# BN (P-6m2): mean nearest-neighbour distance against strain along [11-20] under uniaxial stress

Which strain along [11-20] under uniaxial stress brings the mean nearest-neighbour distance of BN (P-6m2) to 1.4399 Å? We accept results within 0.0008 Å. Each run is done with SIESTA at the LDA level. The list of possible settings is fixed: -1, -0.5, 0, +0.5 and +1 %. Runs at other settings are not possible.

The first run, at +1 %, gives 1.4465 Å.

So far the result is too high. From physics, stretching a crystal usually moves its atoms apart. The next setting is chosen on the side this points to. 0 % gives 1.4458 Å.

We moved in the right direction but fell short. So we go on to -1 %. The result is 1.4382 Å.

The results at -1 % and 0 % bracket the target. We try -0.5 %, which lies in between. The result is 1.4420 Å.

The target of 1.4399 Å lies between the results for -1 % and -0.5 %. These two settings are neighbours. Neither result falls within the tolerance. The nearest is -1 %, at 1.4382 Å. A linear estimate puts the matching setting at about -0.78 %.